## Thickness of a film with (110) faces required for a given band gap of CdTe (zinc blende)

This section determines the thickness of a film with (110) faces required for CdTe (zinc blende) to reach a band gap of 2.218 eV within 0.030 eV. All runs were performed in VASP at the HSE06 level. These calculations start from structures relaxed with a different method, PBE. Runs can be carried out at 4.7, 7, 9.4 and 11.7 Å and at no other settings.

At 9.4 Å, the first calculation yielded 2.148 eV.

A value below the target was obtained, and one run alone gives no direction, so 4.7 Å was tried next, with the result 2.712 eV.

With the target between the values at 4.7 Å and 9.4 Å, an intermediate setting of 7 Å was chosen. This yielded 2.232 eV.

This is within the tolerance of the target, and the search was ended after three runs.